At which share of Bi replaced by Sc does the mean nearest-neighbour distance of Bi2TeSeS (single layer) reach 2.77 Å, within 0.01 Å? We answer this with LDA calculations in GPAW 26.7.0. The available settings are 0, 25, 50 and 75 %. No other settings can be run.

Starting at 75 % yields 2.64 Å. After a first run at the end of the range that came out too low, only one direction is left. 50 % gives 2.71 Å. The linear estimate is about 29 %. We use 25 %, the nearest setting, and obtain 2.77 Å. That is close enough to 2.77 Å. The search stops after three runs.